## Search among crystals of 5 elements for a given volume per atom

This section looks among 12 crystals of 5 elements for one whose volume per atom lies within 0.60 Å³ of 16.60 Å³. Each candidate was calculated in turn with AM05 in SIESTA 5.4.2. The search draws on the known mean atomic mass of each candidate, given in this table.

```
candidate            mean atomic mass (u)
ZrHfTi2Nb2N6 (P3m1)                    53
AlGaIn2Te2Se2 (C2)                     92
NaLiTaNbS6 (R3)                        50
Sr4Hf4Pb4BiAs (P1)                    156
BaSrNiMoO6 (F-43m)                     48
ZnCd2HgSe2S2 (P3m1)                    89
LaScAlBiO6 (R3)                        52
Ga6In2SbAsP6 (Cm)                      64
Sr2ZrHfS2O4 (I4/m)                     57
MgZn3Te2SeS (Pm)                       73
ZnCdHg3Te4Se (Cm)                     137
Rb2KTaNb2O9 (P3m1)                     48
```

Earlier results show a tendency among crystals of 5 elements: a higher mean atomic mass mostly goes with a larger volume per atom. This served as a guide for the choice.

A first calculation for ZrHfTi2Nb2N6 gave 10.51 Å³.

The value was too low. MgZn3Te2SeS has a higher mean atomic mass (73 u) and gave 26.08 Å³.

A straight line through the last two results put the target at a mean atomic mass of about 61 u. Of the remaining candidates, Ga6In2SbAsP6 came nearest (64 u) and gave 23.22 Å³.

To bring the value down, I chose Sr2ZrHfS2O4, whose mean atomic mass is lower at 57 u. Its result was 16.96 Å³.

That places the crystal within the tolerance, and the search among the candidates ended there.